## AlAg (WC type): the biaxial strain in the (0001) plane that gives a wanted strain normal to the plane

Question: which biaxial strain in the (0001) plane gives AlAg (WC type) a strain normal to the plane of 2.2 %, to within 0.2 %? Runs with VASP at the PBEsol level settle it. No setting other than -2, -1, +1 and +2 % can be run.

The first run, at −1 %, gives 0.8 %. The current value is too low. A crystal that is stretched in a plane usually gets thinner across it, so −2 % is the next choice, and it gives 2.1 %. The target, 2.2 %, is met within tolerance, and the search ends.